## Looking for the biaxial strain in the (001) plane that gives NaAlSi2O6 (C2/c) the wanted effective hole mass

This search looks for the biaxial strain in the (001) plane that brings the effective hole mass of NaAlSi2O6 (C2/c) to 2.639 mₑ (tolerance 0.010 mₑ). Calculations use PBE in VASP. The available settings are limited to -0.75, 0, +0.75 and +1.5 %, and the answer must be sought among these.

We started at 0 % and got 2.703 mₑ. Above target. A second run at +1.5 % should show the direction. It gives 2.593 mₑ. Going by a linear estimate, about +0.87 %. The nearest setting is +0.75 %, giving 2.642 mₑ. Close enough to 2.639 mₑ, so we're done.